Finding the biaxial strain in the (11-20) plane that gave SiC (wurtzite) a set mean nearest-neighbour distance

Task: find the biaxial strain in the (11-20) plane at which the mean nearest-neighbour distance of SiC (wurtzite) reached 1.892 Å, within 0.002 Å. Calculations were run with MEAM in LAMMPS 22 Jul 2025. We could run the calculations at -2, -1, 0, +1 and +2 %, and at no other settings.

The first run, at 0 %, gave 1.885 Å. So far the result was too low. It is known that stretching a crystal usually moves its atoms apart. On that basis +2 % was chosen next. It gave 1.896 Å.

A linear estimate placed the target at about +1.3 %. The run was made at +1 % instead, as the nearest possible setting, and gave 1.891 Å. The result lay within the tolerance, so the search stopped there.